The aim is to find the biaxial strain in the (0001) plane at which MgGeN2 (P3m1) has a band gap of 2.10 eV to within 0.02 eV. Each run is a PBE0 calculation in VASP 6.6.1. The crystal structures had been relaxed with PBEsol before these calculations. The accessible settings are limited to -2.25, -1.5, -0.75 and 0 %.

A first calculation at 0 % returns 2.06 eV.

Too low a value from the first run, made at the outermost setting, leaves one side to search. Running -0.75 % next yields 2.16 eV. Neither -0.75 % nor 0 % gives a result within the tolerance, although the target of 2.10 eV lies between them and no setting exists in between. The best is 0 %, with 2.06 eV. A straight line through both results meets the target at roughly -0.30 %.